For MgZn3Cd4O8 (Pm), the strain along [001] under uniaxial stress giving a transverse strain of 1.086 % within 0.100 % is sought by calculation (LDA, SIESTA). Runs can be set up at -2.4, -1.2, +1.2 and +2.4 %. Intermediate settings are not possible.

Starting at -1.2 %, the result is 0.511 %.

Value too low at this point. Because a crystal that is stretched in one direction usually shrinks across it, the correction points toward -2.4 %. Run at -2.4 %: 1.024 %.

The target was 1.086 %, and this result is within tolerance. Done.